Search among crystals of space group P6/mmm for a given density

Among 14 crystals of space group P6/mmm, the search looks for a density of 6.84 g/cm³, within 0.40 g/cm³. Each candidate is calculated in turn with r2SCAN in VASP 6.6.1. Already available for all candidates is the mean atomic mass:

```
candidate	mean atomic mass (u)
HfBe5	37.3
IrPb	199.7
FeSb	88.8
CaAl2	31.3
LuNi5	78.1
MgCo6Ge6	62.6
ScB2	22.2
NaPt3B	123.8
Sn	118.7
LaYRu6B4	73.1
KAs4ClO6	39.2
LaPd2	117.2
LuSi2	77.0
YRu3Si2	74.7
```

Earlier results show a pattern for crystals of space group P6/mmm. Those with a higher mean atomic mass mostly also have a higher density, which guides the next pick. For FeSb, the first candidate, the result is 7.80 g/cm³. Above the target. A lower mean atomic mass is tried with LuSi2 (77.0 u), which gives 7.10 g/cm³. This is the crystal the search was for, and no further candidate is checked.